### Selection of a crystal by formation energy from crystals that contain aluminium

A formation energy of -0.08 eV/atom, to within 0.02 eV/atom, is the aim of a search among 14 crystals that contain aluminium. Candidates are calculated one at a time with PBEsol in VASP.

The candidates are listed below together with their mean nearest-neighbour distance, taken from earlier calculations.

| candidate | mean nearest-neighbour distance (Å) |
|---|---|
| Al3Ga2In3P8 (Cm) | 2.39 |
| AlRe2B2 (Cmmm) | 2.12 |
| AlGaAsN (P1) | 2.06 |
| Al2Ga (P-3m1) | 2.85 |
| TiAl12 (Im-3) | 2.74 |
| Al2Fe (I4/mmm) | 2.47 |
| BeAlNi2 (Heusler) | 2.38 |
| YAlO3 (I4/mcm) | 1.96 |
| Al5Sn (C2/m) | 2.85 |
| Al3SbAs2 (C222) | 2.50 |
| AlIn2SbP2 (I-4m2) | 2.53 |
| Al3SbAs3P (Pm) | 2.46 |
| Al6FeMo (C2/m) | 2.64 |
| AlGa4In3As8 (R3m) | 2.49 |

It is known from earlier results for crystals that contain aluminium that the formation energy is mostly higher when the mean nearest-neighbour distance is larger. The search is directed accordingly.

A formation energy of 0.08 eV/atom is obtained for the first candidate, Al5Sn. The value lies above the target. The next candidate, TiAl12, has a smaller mean nearest-neighbour distance (2.74 Å) and yields -0.07 eV/atom. For TiAl12, the result of -0.07 eV/atom meets the target of -0.08 eV/atom. The search required two runs.